This search covers 12 crystals that contain copper. The goal is a maximum zone-centre phonon frequency without LO shift of 435.9 cm⁻¹, within 10.0 cm⁻¹. Each candidate is calculated in turn with PET-MAD-S 1.6+D3(BJ) in UPET. The following values of the mean nearest-neighbour distance were calculated earlier. There is one per candidate.

```
candidate,structure,mean nearest-neighbour distance (Å)
Cu2AgPSe4,I-42m,2.335
Cu2WSe2S2,Fmm2,2.285
AlCuBr2Cl2,Cm,2.397
Cu2WSe2S2,Cmm2,2.285
CuBiSbCl,P3m1,2.551
CuC2N3,Cmcm,1.289
K5CuS3,P-62m,2.760
CsNa2CuSe2,P4mm,2.685
GaCd2CuS4,I-42m,2.353
CuAuIBr,P3m1,2.679
AlCuTe2,P3m1,2.558
CdCu2SiSe4,I-42m,2.365
```

Candidates are chosen with one trend in mind. In earlier results for crystals that contain copper, those with a larger mean nearest-neighbour distance mostly show a lower maximum zone-centre phonon frequency without LO shift.

For AlCuBr2Cl2, the first candidate, the maximum zone-centre phonon frequency without LO shift is 382.4 cm⁻¹. The last result is too low. A smaller mean nearest-neighbour distance should help, so CdCu2SiSe4 (2.365 Å) is calculated. It gives 404.1 cm⁻¹. This is too low. So a crystal with a smaller mean nearest-neighbour distance is next: GaCd2CuS4, with 2.353 Å. It gives 334.3 cm⁻¹. The result for GaCd2CuS4 moved away from the target, against the rule of thumb. So the mean nearest-neighbour distance is not all that counts. The search goes on. We are below the target, so we move to Cu2WSe2S2 (Fmm2), with a smaller mean nearest-neighbour distance of 2.285 Å. Its result is 436.4 cm⁻¹. Cu2WSe2S2 (Fmm2) meets the target with 436.4 cm⁻¹.